### Searching among crystals of two elements for a prescribed Debye temperature

To identify, among 12 crystals of two elements, a crystal with a Debye temperature of 363.46 K to within 30.00 K, rev-vdW-DF2 calculations in VASP are carried out for one candidate after another.

The candidates, together with their mean atomic mass, already known, are set out below.

```
candidate           mean atomic mass (u)
NiPd3 (Cu3Au type)                 94.49
TlI (CsCl type)                   165.64
ZnO (wurtzite)                     40.69
ScN (rock salt)                    29.48
GeSe (NiAs type)                   75.80
GeSe (rock salt)                   75.80
YZn (CsCl type)                    77.14
P2O3 (Fd-3m)                       21.99
InN (zinc blende)                  64.41
YGa3 (Cu3Au type)                  74.52
PbS (rock salt)                   119.63
MgO (rock salt)                    20.15
```

The choice is guided by earlier results for crystals of two elements, in which the Debye temperature is mostly lower where the mean atomic mass is higher.

First in line is YGa3, with a calculated Debye temperature of 304.23 K.

As the result falls short of the target, the next candidate should have a lower mean atomic mass. InN, with 64.41 u, yields 363.24 K.

This is the crystal that was looked for, and no further candidates need be examined.